Finding a crystal with a chosen gap between filled and empty levels among phosphorus-doped crystals

We search 10 phosphorus-doped crystals for a gap between filled and empty levels of 0.7 eV. The tolerance is 0.1 eV. Candidates are calculated one at a time with r2SCAN in the unnamed plane-wave code. Earlier calculations give the change in volume per atom of each candidate. The table lists these values.

```
candidate   crystal structure                     defect  change in volume (%)
KNaSe            half-Heusler  P-doped, cell of 24 atoms                  0.30
Ca2SnO4                  Pbam  P-doped, cell of 28 atoms                  5.50
Zn2GaAgSe4              I-42m  P-doped, cell of 32 atoms                 -0.90
MgV2O6                   Amm2  P-doped, cell of 36 atoms                  0.67
CdSiN2                 Pna2_1  P-doped, cell of 32 atoms                  4.27
Al3GaIn2N6               P3m1  P-doped, cell of 36 atoms                  3.82
CuScO2               P6_3/mmc  P-doped, cell of 32 atoms                  3.80
ZnSnAs2                 I-42d  P-doped, cell of 32 atoms                 -0.70
ZnGa2S4                 P-42m  P-doped, cell of 28 atoms                  0.79
Y2CS                     R-3m  P-doped, cell of 28 atoms                  2.27
```

Earlier results for phosphorus-doped crystals show a trend. Those with a larger change in volume per atom mostly have a larger gap between filled and empty levels. We use this to guide the choice. We calculate P-doped KNaSe first. Its gap between filled and empty levels is 0.0 eV. We are below the target. We pick a crystal with a larger change in volume per atom. That is P-doped CuScO2, with 3.80 %, and it gives 0.0 eV. Below the target, so we move to a larger change in volume per atom. P-doped Ca2SnO4 (5.50 %) yields 0.7 eV. That crystal meets the target of 0.7 eV. The search ends after three runs.